### On the pressure required for a given basal-plane thermal expansion coefficient at 300 K of GaCuO2 (R-3m)

The question is at which pressure the basal-plane thermal expansion coefficient at 300 K of GaCuO2 (R-3m) reaches 6.9 ×10⁻⁶/K, within 0.1 ×10⁻⁶/K. I approached it with PBEsol calculations in VASP 6.6.1. The available settings are limited to 0, 5, 10, 15 and 20 GPa, so the answer has to be taken from among these.

At 0 GPa, the calculation gives 9.3 ×10⁻⁶/K. Since the starting point was an extreme setting and the result was too high, the search can only move in one direction. The next candidate is 10 GPa, and it yields 7.4 ×10⁻⁶/K.

Still short of the target, though moving the right way. A run further along, at 15 GPa, gave 6.9 ×10⁻⁶/K. The result is within the tolerance, which ends the search after three runs.